## Search among crystals that contain nickel for a given density

Goal: which of 11 crystals that contain nickel has a density of 6.430 g/cm³, within 0.200 g/cm³? Density calculated one candidate at a time, with PBEsol in VASP.

Candidates and their mean atomic mass, known in advance:

| candidate | structure | mean atomic mass (u) |
|---|---|---|
| NiAuSn2 | P-3m1 | 123 |
| ZrTi2NiSi4 | Pmm2 | 45 |
| NiPd2PtSi4 | P4mm | 72 |
| MnCoNi2B2 | Cm | 42 |
| CrNiAs | Pmm2 | 62 |
| NbNi4 | I4/m | 66 |
| Mn2NiCuSb2 | R3m | 79 |
| NiO | P4_2/mmc | 37 |
| AlNi | P4/nmm | 43 |
| Ni2Cu3AgSn2 | Pmm2 | 82 |
| In2Ni3Au | I4mm | 100 |

Earlier results on crystals that contain nickel: mean atomic mass and density mostly rise together. A higher mean atomic mass usually means a higher density. This guides which candidate to try.

Started with MnCoNi2B2. Got 8.098 g/cm³. The value is too high. With a lower mean atomic mass of 37 u, NiO is next and gives 6.460 g/cm³. This crystal is the one we wanted. Search done after two runs.